Selection of crystals of space group P312 by density of states near the Fermi level

The search looked for a density of states near the Fermi level of 0.855 states/eV per atom, within 0.020 states/eV per atom, among 8 crystals of space group P312. Each candidate was calculated in turn in VASP at the LDA level.

Earlier calculations had given the mean nearest-neighbour distance for each candidate, listed in the table below.

| candidate | mean nearest-neighbour distance (Å) |
|---|---|
| V6SbN2 | 2.05 |
| Nb6CN2 | 2.15 |
| V6CN2 | 1.96 |
| SrNbBiS6 | 2.52 |
| V6BiN2 | 2.06 |
| V6PN2 | 2.00 |
| Ru6CN2 | 2.03 |
| Ta6CN2 | 2.14 |

The choice of candidates followed earlier results for crystals of space group P312, in which a larger mean nearest-neighbour distance mostly came with a lower density of states near the Fermi level.

The first candidate was Ru6CN2, whose density of states near the Fermi level came out as 0.913 states/eV per atom.

The value lay above the target, so V6BiN2, with a larger mean nearest-neighbour distance (2.06 Å), followed. It gave 0.873 states/eV per atom.

With this result the crystal sought was found, and no further candidates were calculated.